Progress on screening crystals that contain lithium by volume per atom

The aim here is to find, among 8 crystals that contain lithium, one with a volume per atom of 10.863 Å³ to within 0.300 Å³. Each candidate gets its own r2SCAN calculation in VASP 6.6.1, one after the other. For guidance we have the mean atomic mass of all candidates, as follows:

| candidate | structure | mean atomic mass (u) |
|---|---|---|
| Li2CdPb | P-6m2 | 83.37 |
| NaLiSn4As4 | P2/m | 80.45 |
| Li2CuSb | F-43m | 49.80 |
| Na3LiZn2S4 | Imm2 | 33.49 |
| LiNb2O5 | Pnma | 34.09 |
| LiN3 | R-3m | 12.24 |
| Li2MoGeS6 | R-3 | 37.48 |
| Li2ScAsS4 | C2/m | 32.75 |

Earlier results for crystals that contain lithium show that those with a higher mean atomic mass mostly have a larger volume per atom. We use this to guide the choice.

Our first calculation, for Li2CuSb, gives 15.669 Å³. That is too high, so we moved to a crystal with a lower mean atomic mass: Li2ScAsS4, at 32.75 u. It gives 17.851 Å³. With Li2ScAsS4, the value went the wrong way. So the mean atomic mass is only part of the picture, and we continue. To bring the value down to the target, we chose a crystal with a lower mean atomic mass, namely LiN3 at 12.24 u. The result is 10.789 Å³. This is the one we were looking for, found after three runs.